**Tuning the volume per atom of Ti (hcp) by biaxial strain in the (10-10) plane**

The target is a volume per atom of 16.543 Å³ for Ti (hcp), within 0.040 Å³. We calculate with PBEsol in the unnamed code to locate the biaxial strain in the (10-10) plane that gives it. Runs are available at -2.4, -1.2, 0, +1.2 and +2.4 % and at no other setting.

At 0 %, the first calculation yields 16.728 Å³.

It is known that stretching a crystal usually gives it more volume. As the present result is too high, the search continues with -2.4 % and finds 16.344 Å³.

Drawing a straight line through the last two results places the target near -1.2 %. We take -1.2 %, the nearest setting we can use, and obtain 16.519 Å³.

The result lies within the tolerance, which ends the search after three runs.